# Finding a crystal with a given volume per atom among crystals of space group P2_13 that contain silicon

Which crystal has a volume per atom of 14.5 Å³, within 0.2 Å³? There are 11 crystals of space group P2_13 that contain silicon to choose from. We calculate the volume per atom for one at a time, with PET-OMat-S in UPET.

We start from the mean atomic mass, which is known for all candidates:

```
candidate,mean atomic mass (u)
MnSi,42
BaPtSi,120
RhSi,65
CoSi,44
RuSi,65
IrSi,110
PtSi,112
OsSi,109
PdSi,67
NiSi,43
CrSi,40
```

To choose, we look at earlier results for crystals of space group P2_13 that contain silicon. There, a larger volume per atom mostly goes with a higher mean atomic mass. First we calculate RhSi. This gives 13.1 Å³. This is too low. So we pick a crystal with a higher mean atomic mass: PdSi, with 67 u. It gives 14.5 Å³. The calculation for PdSi gives 14.5 Å³, within the tolerance. The answer is PdSi, found after two runs.